The task is to find a crystal with a volume per atom of 9.5 Å³, within 0.6 Å³, among 11 crystals that contain zinc. Calculations run one by one with PBE in the unnamed plane-wave code.

The table lists the mean atomic mass of all candidates, known beforehand.

| candidate | structure | mean atomic mass (u) |
|---|---|---|
| TaZn2B3 | P4/mmm | 57.4 |
| Zn3CdF4 | Pm-3m | 48.1 |
| Zn2CdTe3 | P3m1 | 104.3 |
| Zn3BH3 | P-6m2 | 30.0 |
| ZnO3 | Cu3Au type | 28.3 |
| ZnS | Pmm2 | 48.7 |
| Zn4O | P31m | 55.5 |
| MgZn5O6 | P-4m2 | 37.3 |
| Zn2SbO3 | Pmmm | 50.1 |
| TaZnAl2N4 | P4/mmm | 44.5 |
| Zr2Zn2N3 | P4mm | 50.7 |

Known trend for crystals that contain zinc: mean atomic mass and volume per atom mostly rise together. The choice of candidates follows this. The first candidate is Zn3BH3. Its volume per atom comes out as 11.1 Å³. The result is above the target. ZnO3 has a lower mean atomic mass (28.3 u) and is tried next. It gives 9.8 Å³. ZnO3 meets the target with 9.8 Å³. The search took two runs.